Calculations with PET-OMat-S+D3(BJ) in UPET were used to determine the pressure for which InAgO2 (R-3m) reaches a mean nearest-neighbour distance of 2.048 Å, within 0.003 Å. The available runs are restricted to 0, 4, 8 and 16 GPa, and intermediate settings were not computed.

The first run, at 0 GPa, gives 2.112 Å. Given that pressure usually brings the atoms closer together, a value that is too high points toward 4 GPa, and the run there gave 2.092 Å. A linear estimate from the last two runs points to about 12.8 GPa. We used 16 GPa, as near to this as possible, and found 2.046 Å. With this the target of 2.048 Å is met within the tolerance, and the search is complete.